### Biaxial strain in the (010) plane required for a target mean nearest-neighbour distance of La2AlSi (Amm2)

Calculations with PET-OMat-S in UPET 0.3.1 determine the biaxial strain in the (010) plane at which the mean nearest-neighbour distance of La2AlSi (Amm2) comes to 2.85 Å, within 0.01 Å. The accessible settings are limited to -4.5, -3, -1.5 and 0 %.

The first run, at 0 %, gives 2.88 Å. Because stretching a crystal usually moves its atoms apart, a value that is too high calls for a move to -1.5 %. That setting gives 2.87 Å.

A straight line through the last two runs reaches the target at about -4.5 %. The nearest available setting, -4.5 %, gives 2.83 Å. A linear estimate from the last two runs puts the target near -3.0 %. The closest setting available is -3 %, which gives 2.85 Å. This meets the target within the tolerance, and no further runs are needed.